**Screening crystals of space group P-3m1 by basal-plane lattice thermal conductivity at 300 K**

A basal-plane lattice thermal conductivity at 300 K of 4 W/(m K) is wanted, within 1 W/(m K). The candidates are 8 crystals of space group P-3m1. Each is calculated in turn, with r2SCAN in the unnamed code.

The mean atomic mass of each candidate is available beforehand. It is shown here.

```
candidate   mean atomic mass (u)
Ba3TiSn2O9                 56.08
La2O3                      65.16
Ba3HfSn2O9                 64.79
Ba3SeS2                    92.51
SiGe3                      61.49
MgPb2SeS2                  96.97
Sr3SeS2                    67.66
Ge3Sn                      84.15
```

Among crystals of space group P-3m1, a higher mean atomic mass has mostly been found together with a lower basal-plane lattice thermal conductivity at 300 K. The choice of candidates is guided by this.

The search begins with Ba3TiSn2O9. It gives 7 W/(m K).

The value is too high. The next candidate, SiGe3, has a higher mean atomic mass (61.49 u). For it, 52 W/(m K) is obtained.

The result for SiGe3 moved away from the target. This goes against the rule of thumb. So the mean atomic mass is not all that counts. The search is continued. Since the value is above the target, a crystal with a higher mean atomic mass comes next. MgPb2SeS2, whose mean atomic mass is 96.97 u, yields 1 W/(m K).

By a linear estimate, a mean atomic mass of about 94.88 u is needed. The closest remaining candidate is Ba3SeS2 (92.51 u). The result is 4 W/(m K).

This crystal is accordingly the one looked for, and no further crystals are examined.